Using PET-OMAD-S in UPET, we calculate the mean nearest-neighbour distance of 12 crystals of three elements one by one until we find a value within 0.0500 Å of 3.0489 Å. The mean atomic mass is already known for every candidate and is listed below.

| candidate | structure | mean atomic mass (u) |
|---|---|---|
| MgZn3O4 | Amm2 | 35.56 |
| SnSiO4 | P-42_1m | 35.13 |
| HfNbB4 | Pmmm | 52.44 |
| InBiH6 | Fm-3m | 41.23 |
| TlPbBr3 | I4/mcm | 130.26 |
| BPS4 | I-4 | 28.34 |
| Hf3Ti2N5 | R-3m | 70.12 |
| AlB5N6 | R3 | 13.76 |
| ZrTa2C3 | I4/mmm | 81.53 |
| Al3PN2 | Imm2 | 23.32 |
| NbPdSi | Pnma | 75.80 |
| La3In4Ge | I4/mcm | 118.58 |

Earlier results for crystals of three elements show that those with a higher mean atomic mass mostly have a larger mean nearest-neighbour distance. We use this to guide the choice of the next candidate. Starting with BPS4, we obtain 1.9449 Å. That is below the target, so the next candidate should have a higher mean atomic mass: La3In4Ge, whose mean atomic mass is 118.58 u. It gives 3.0246 Å. This crystal meets the target of 3.0489 Å within the tolerance, so it is the one we were looking for, found after two runs.